Which of the tin-doped crystals has the wanted change in volume per atom

Among 12 tin-doped crystals, we look for one whose change in volume per atom is 1.89 %, allowing 0.20 %. Each candidate's change in volume per atom is calculated in turn using PBE in VASP. Each candidate has already had its distance to the site's neighbours calculated, and these earlier results are summarised below.

\begin{tabular}{lrrr}
\hline
candidate & crystal structure & defect & mean distance to neighbours (Å) \\
\hline
HfTi2N3 & P-3m1 & Sn-doped, cell of 24 atoms & 2.2359 \\
GaInAs2 & R3m & Sn-doped, +0.8\% biaxial strain in the (0001) plane, cell of 28 atoms & 2.7212 \\
SiGeO4 & Cmmm & Sn-doped, cell of 24 atoms & 2.0208 \\
YScInN3 & Imm2 & Sn-doped, cell of 30 atoms & 2.3225 \\
TaCrO4 & Cmmm & Sn-doped, −3\% biaxial strain in the (001) plane, cell of 24 atoms & 2.0646 \\
Sr2TiTaO6 & P4/mmm & Sn-doped, cell of 40 atoms & 2.0520 \\
AlGaPN & Pmm2 & Sn-doped, cell of 32 atoms & 2.3341 \\
MgZnAl4O8 & Cm & Sn-doped, cell of 28 atoms & 2.2312 \\
Ga8Sb3As2P3 & Pm & Sn-doped, cell of 32 atoms & 2.6391 \\
AlGaSbAs & Pmm2 & Sn-doped, −3\% biaxial strain in the (001) plane, cell of 32 atoms & 2.6178 \\
LaScAlBiO6 & R3 & Sn-doped, cell of 40 atoms & 2.0823 \\
Ga4SbAsP2 & R3m & Sn-doped, cell of 32 atoms & 2.5958 \\
\hline
\end{tabular}

For tin-doped crystals, earlier results indicate that the distance to the site's neighbours and the change in volume per atom mostly move in opposite directions, with a larger distance to the site's neighbours going with a smaller change in volume per atom. We let this guide the search. We start with Sn-doped LaScAlBiO6 and obtain a change in volume per atom of 3.11 %. That is too high, so the next candidate should have a larger distance to the site's neighbours: Sn-doped HfTi2N3, with 2.2359 Å, which gives 1.76 %. This is the crystal we were looking for, so the search ends here after two runs.